**Picking a crystal by its elastic constant C11 from crystals that contain arsenic**

Among 10 crystals that contain arsenic, which one has an elastic constant C11 of 195.2 GPa, within 4.0 GPa? I find out with PBEsol calculations in the unnamed code, one crystal at a time. Before starting, I list the formation energy of the candidates, which earlier calculations have already provided.

| candidate | formation energy (eV/atom) |
|---|---|
| TiVAs (P4/nmm) | -0.47 |
| PtAs (NiAs type) | -0.26 |
| Al4AsP3 (R3m) | -0.54 |
| In3AsP2 (I-4m2) | -0.20 |
| Ga2In5As7 (R3m) | -0.21 |
| GaIn6As7 (R3) | -0.21 |
| B4AsP3 (R3m) | -0.33 |
| InAs (zinc blende) | -0.20 |
| AlInSbAs (P3m1) | -0.17 |
| In3AsN2 (I-4m2) | 0.10 |

Among crystals that contain arsenic, earlier results show that a higher formation energy mostly comes with a lower elastic constant C11. So I use the formation energy to decide which candidate to try.

Starting with InAs, I find 78.6 GPa. Too low. The next candidate should have a lower formation energy, so I pick TiVAs (-0.47 eV/atom), which gives 195.8 GPa. This is the crystal I was after, which ends the search.